For SiO2 (C2/c), the density should be 2.772 g/cm³, within 0.005 g/cm³. Which biaxial strain in the (001) plane gives this? PBEsol calculations in VASP 6.6.1 are used to find out. Runs are possible only at 0, +0.75, +1.5 and +2.25 %.

The calculation at 0 % comes first. It gives 2.864 g/cm³. So far the value is too high. Since stretching a crystal usually lowers its density, we move to +0.75 %. The result is 2.833 g/cm³. A linear estimate from the last two runs gives about +2.23 %. The closest setting we can use is +2.25 %. The result is 2.773 g/cm³. This is within the tolerance of the target value. We stop here after three runs.